Using PBEsol in CP2K, we calculate the density of states near the Fermi level of 11 crystals that contain iron one by one until we find a value within 0.03 states/eV per atom of 0.58 states/eV per atom. Keep in mind that the geometries come from an earlier relaxation with PBE.

For each candidate the mean atomic mass is known in advance. The values are as follows.

```
candidate  structure  mean atomic mass (u)
ScFe2CuS4     P4/mmm                 43.55
FeRu            R-3m                 78.46
MnFeO2      I4_1/amd                 35.70
FeCo7         P4/mmm                 58.55
Sr2FeOsO6     P4/mmm                 51.73
MnFeNiPd        Pmmm                 68.97
MgFeO2        P4/mmm                 28.04
CaFeO2        P4/mmm                 31.98
SrFeO2        P4/mmm                 43.87
CrFeBP        Pmn2_1                 37.41
Fe2Ni          P-3m1                 56.79
```

For crystals that contain iron, previous results indicate that the density of states near the Fermi level mostly rises with the mean atomic mass: a higher mean atomic mass tends to mean a higher density of states near the Fermi level. The choice of candidate follows this trend.

The calculation for CaFeO2, our first candidate, returns 0.43 states/eV per atom.

Since the value is too low, the next choice is CrFeBP, whose mean atomic mass of 37.41 u is higher. It yields 1.33 states/eV per atom.

A straight line through the last two results suggests a mean atomic mass near 32.88 u. MnFeO2, at 35.70 u, is the nearest remaining candidate and yields 0.59 states/eV per atom.

That result is within the tolerance, so this crystal is the one sought.